The question is which of 12 crystals of space group P-3m1 that contain arsenic has a volume per atom of 26.792 Å³, within 0.500 Å³. The volume per atom is calculated with SevenNet-0 in SevenNet, one candidate at a time.

Here are the candidates with their mean atomic mass, which is known beforehand.

```json
[
  {"candidate": "VMnAs2", "mean atomic mass (u)": 63.93},
  {"candidate": "AlNi4As3", "mean atomic mass (u)": 60.81},
  {"candidate": "BaMg2As2", "mean atomic mass (u)": 67.16},
  {"candidate": "Mg3As2", "mean atomic mass (u)": 44.55},
  {"candidate": "CaCd2As2", "mean atomic mass (u)": 82.95},
  {"candidate": "SrZn2As2", "mean atomic mass (u)": 73.64},
  {"candidate": "CoNiAsP", "mean atomic mass (u)": 55.88},
  {"candidate": "CoNiAs2", "mean atomic mass (u)": 66.87},
  {"candidate": "CaV2As2", "mean atomic mass (u)": 58.36},
  {"candidate": "SrCd2As2", "mean atomic mass (u)": 92.46},
  {"candidate": "In3Sb2As", "mean atomic mass (u)": 110.48},
  {"candidate": "MnCr2As3", "mean atomic mass (u)": 63.95}
]
```

For crystals of space group P-3m1 that contain arsenic, previous results suggest that the mean atomic mass and the volume per atom tend to rise together. So a candidate with a higher mean atomic mass is likely to have a larger volume per atom as well. Starting with Mg3As2, the result is 21.742 Å³. We are below the target, so I chose AlNi4As3, which has a higher mean atomic mass (60.81 u). The calculation gives 14.284 Å³. With AlNi4As3 the value went the wrong way, which shows that the mean atomic mass is not the only factor. To bring the value up, the next candidate needs a higher mean atomic mass. That is In3Sb2As, with 110.48 u, which gives 27.037 Å³. So this crystal is the one, found after three runs.